### What strain along [001] under uniaxial stress gives ZrGeTe (P4/nmm) the wanted density

I search for the strain along [001] under uniaxial stress that gives ZrGeTe (P4/nmm) a density of 7.695 g/cm³ (tolerance 0.008 g/cm³), calculating with PBE+D3(BJ) in the unnamed plane-wave code. I can only run the calculations at -2.4, -1.2, 0, +1.2 and +2.4 %.

At 0 % the first run gives 7.649 g/cm³. Stretching a crystal usually lowers its density. With the current value too low, that points me to −1.2 %, and the run there gives 7.698 g/cm³. This is close enough to 7.695 g/cm³, and the search ends. For exactly 7.695 g/cm³, interpolation between the runs gives a setting of about −1.13 %.